# Finding the pressure at which GaTe (P6_3/mmc) reaches a target lattice parameter c

This part of the report searches for the pressure that gives GaTe (P6_3/mmc) a lattice parameter c of 16.04 Å, within 0.07 Å, based on calculations with r2SCAN+D3(BJ) in VASP 6.6.1. Only the settings 0, 2, 4, 6 and 8 GPa were available for the runs.

A first run was made at 0 GPa and gave 16.98 Å. It is known that pressure usually shortens the lattice parameters. As the current value was too high, this pointed towards 4 GPa, and that run returned 16.03 Å. Since this result lies within the tolerance, the search was complete after two runs. Interpolation between the runs places exactly 16.04 Å at roughly 3.96 GPa.